I want to find the share of Cd replaced by Zn at which CdO (rock salt) has a Young's modulus of 153 GPa, within 3 GPa. For this, I run r2SCAN calculations in the unnamed code. The protocol allows runs at 0, 25, 50, 75 and 100 % and at no other settings.

At 100 %, the first calculation yields 198 GPa. I began at the extreme setting of the range. That result was above the target, which leaves only the settings on one side. With 50 % I get 161 GPa.

The direction was right, but the step too short. At 25 %, further on, the result is 151 GPa. The run at 25 %, with 151 GPa, meets the target of 153 GPa. The search is finished after three runs.